The target was a band gap of 3.59 eV, within 0.20 eV. The candidates were 13 crystals of space group C2. I calculated one at a time, with r2SCAN in VASP 6.6.1.

Here is the formation energy of each candidate from earlier calculations.

\begin{tabular}{lr}
\hline
candidate & formation energy (eV/atom) \\
\hline
La3YTa2Nb2O16 & -3.53 \\
AlIn3Cu2Au2Te8 & -0.34 \\
Ta2SiGe3 & -0.20 \\
AlGa3Ag4Te8 & -0.37 \\
W3Mo5 & 0.00 \\
Ta3NbP4 & -1.04 \\
AlGaCu2Se2S2 & -0.75 \\
ZnIn4CdSe8 & -0.74 \\
Mg2Hg2GePb3As8 & -0.11 \\
Li4GeCO6 & -2.03 \\
TiSn2O6 & -2.25 \\
YScSi2O7 & -3.52 \\
AuPd5C2 & 0.24 \\
\hline
\end{tabular}

Earlier results for crystals of space group C2 show that those with a higher formation energy mostly have a smaller band gap. I used that to pick the next candidate.

AlGaCu2Se2S2 came first, with a result of 1.35 eV. The result was below the target. So I went to a lower formation energy and chose TiSn2O6 (−2.25 eV/atom). That gave 3.45 eV. This one fits, so I stopped here.